This entry searches 10 crystals that contain zinc for a formation energy of -1.720 eV/atom within 0.060 eV/atom. Each candidate is calculated in turn with PBE in Quantum ESPRESSO.

Candidates listed with their known mean atomic mass:

| candidate | structure | mean atomic mass (u) |
|---|---|---|
| Mg2Zn2GeO5 | R3m | 33 |
| Zn4CdSeS4 | R3m | 58 |
| HfZnCdGeO6 | R3 | 52 |
| ZnIn4CdO8 | F-43m | 55 |
| Ba4Zn2Bi3Sb | Cm | 143 |
| MnZn2Te3 | Imm2 | 95 |
| Mg2Zn3CdO6 | Pm | 38 |
| ZnGa2Pt | P-3m1 | 100 |
| Mg2Zn2AgAu | P-6m2 | 81 |
| ZnCd4Te2Se2S | Cm | 96 |

The candidates are crystals that contain zinc. Earlier results for crystals that contain zinc indicate that a higher mean atomic mass mostly comes with a higher formation energy, and this guides which candidate is tried.

The first candidate is Mg2Zn2AgAu, with a formation energy of -0.270 eV/atom.

This is too high, so a crystal with a lower mean atomic mass is next: Mg2Zn2GeO5, with 33 u. It gives -1.707 eV/atom.

The search stops here, since this crystal meets the target. Total: two runs.